Task: find the biaxial strain in the (001) plane at which NaC (I4_1/acd) has a minimum direct gap of 3.573 eV (tolerance 0.006 eV). Calculations are run with PBE in Quantum ESPRESSO. The available settings are limited to 0, +0.75, +1.5 and +2.25 %.

Starting at 0 %, a value of 3.530 eV is found. Since the first run, at the outermost setting, came out too low, the search is confined to the settings on one side of it. The next run, at +0.75 %, gave 3.558 eV. By a straight line through the two latest results, the target lies at about +1.15 %. The run at +1.5 %, nearest to it, gives 3.586 eV. The target of 3.573 eV is bracketed by the results for +0.75 % and +1.5 %, and these settings are neighbours, but both results are outside the tolerance. The search therefore ends without a setting. The closest result is 3.586 eV, obtained with +1.5 %. A straight line between the two results gives about +1.15 %.